The following question is considered: at which share of Te replaced by Se is a formation energy of 0.027 eV/atom obtained for Ag2As2Te3S3 (Cm), within 0.001 eV/atom? It is answered by calculations with PET-OMat-S in UPET. The settings open to calculation are restricted to 0, 33.3, 66.7 and 100 %.

The first run, at 33.3 %, gives 0.022 eV/atom. The value obtained is too low. To establish which way to go, a further run is carried out at 66.7 %, which yields 0.019 eV/atom.

The value moved away from the target. A run on the other side, at 0 %, follows and yields 0.027 eV/atom. The deviation from the target of 0.027 eV/atom is within the tolerance, so the search stops here, after three runs in all.

For reference, the runs are summarised below in the sequence in which they were made.

| share replaced (%) | formation energy (eV/atom) |
|---|---|
| 33.3 | 0.022 |
| 66.7 | 0.019 |
| 0 | 0.027 |